The question is at which share of Al replaced by Ga the volume per atom of Al3InO6 (R3) reaches 9.90 Å³, within 0.05 Å³. Calculations with MACE-MPA-0+D3(BJ) in MACE 0.3.16 are used to answer it. Calculations are available only at 0, 33.3, 66.7 and 100 %.

A first run at 100 % gives 10.54 Å³.

The first run used an extreme setting, and its value was too high. Only settings on one side therefore remain. The next run uses 66.7 %. It gives 10.21 Å³.

A linear estimate from the last two results points to about 35 %. The closest setting that can be used is 33.3 %. It yields 9.87 Å³.

This meets the target of 9.90 Å³ within the tolerance. Three runs were needed in total.